Calculations with PBE in GPAW 26.7.0 are carried out at several values of the strain along [0001] under uniaxial stress until the density of ZrCdSeC (P3m1) lies within 0.01 g/cm³ of 5.36 g/cm³. The available runs are limited to the settings -2, -1, 0, +1 and +2 %.

The first calculation, at 0 %, yields 5.29 g/cm³. Given that stretching a crystal usually lowers its density, a value that is too low points towards −2 %. The run at that setting gives 5.36 g/cm³. The result meets the target within the tolerance, and the search stops here, after two runs.